You want to know what thickness of a film with (100) faces brings the surface energy of B3PN2 (Imm2) to 2.17 J/m², give or take 0.03 J/m². I find out with LDA in SIESTA. Keep in mind that the setup allows 4.1, 5.5, 6.9 and 8.3 Å and nothing else.

At 5.5 Å, the first run comes out at 1.71 J/m². That is too low, and one run does not tell me which way to go, so I make a second run at 4.1 Å. It gives 2.16 J/m². That is within the tolerance, and the search stops here.